We seek, among 9 crystals that contain aluminium, a crystal with an elastic constant C33 of 365.98 GPa to within 10.00 GPa. Each candidate is calculated in turn with r2SCAN, using the unnamed code.

For each of the candidates, the volume per atom has been determined in previous calculations. The values are as follows.

```
candidate	structure	volume per atom (Å³)
TiAlAg2	P4/mmm	16.62
Y3AlN4	R-3m	13.05
LiAlSi	P4/nmm	17.77
AlRu	NiAs type	13.82
Nb3Al2WC2	P3m1	14.19
HfAl2W3C2	P3m1	13.86
Al3W2	I4/mmm	15.32
Zn2AlAgTe4	I-42m	29.63
YAl2N3	P-3m1	10.34
```

Earlier results for crystals that contain aluminium show that those with a larger volume per atom mostly have a lower elastic constant C33. This guides the choice among the candidates. For the first candidate, TiAlAg2, the elastic constant C33 is found to be 134.05 GPa. Being too low, this points towards a smaller volume per atom. The candidate YAl2N3, with a volume per atom of 10.34 Å³, gives 527.09 GPa. A linear estimate through the last two points gives a volume per atom of about 12.91 Å³ for the target. The remaining candidate closest to this is Y3AlN4, with 13.05 Å³, and the calculation gives 377.67 GPa. The last two results, read as a straight line, place the target at a volume per atom of about 13.26 Å³. This points to AlRu, the nearest of the remaining candidates at 13.82 Å³, which gives 369.24 GPa. This is the crystal that was sought, and the search ends here.